This search covers 11 crystals that contain sulfur. The goal is a longitudinal speed of sound of 2.5 km/s, within 0.1 km/s. Each candidate is calculated in turn with PET-OMat-S in UPET 0.3.1. The table below gives the known mean atomic mass of every candidate.

```
candidate   structure  mean atomic mass (u)
ScCuTeS          Pmm2                  67.0
MnZnSeS           R3m                  57.8
ZnIn2S4         P-42m                  60.5
TiSnSe2S2          Cm                  64.8
MgCdHg3S5        Imm2                  89.9
Be4CdTeS4         R3m                  40.4
Pd4Se3S5           R3                  68.6
In2HgS4           I-4                  79.8
Pb4TeSeS2        P3m1                 137.4
Nb5Te2S2         C2/m                  87.1
Ge6Te2Se3S       C2/m                  80.0
```

The choice of candidate relies on earlier results for crystals that contain sulfur. In those results, the longitudinal speed of sound is mostly lower where the mean atomic mass is higher.

First, MnZnSeS is calculated. It gives 4.4 km/s. The last result is too high. A higher mean atomic mass should help, so Pb4TeSeS2 (137.4 u) is calculated. It gives 2.5 km/s. This crystal meets the target. No further candidates were checked.